## Finding the strain along [0001] under uniaxial stress that gives Na4HgP2 (R-3m) the wanted uniaxial stress

The task here is to find the strain along [0001] under uniaxial stress at which Na4HgP2 (R-3m) has a uniaxial stress of 0.403 GPa, allowing 0.090 GPa either way. The calculations use PBEsol in VASP 6.6.1. I can only run the calculation at the following settings: -1.5, -0.75, +0.75 and +1.5 %.

A run at −0.75 % comes first, and it yields −0.475 GPa.
My result is too low at this point. Since more stretching needs more tensile stress, the next setting should be +1.5 %. It gives 0.906 GPa.
The linear estimate from the last two runs puts the target at about +0.68 %. The nearest setting I can use is +0.75 %, and there I get 0.464 GPa.
This result lies within the tolerance of the target value, so no further run is needed.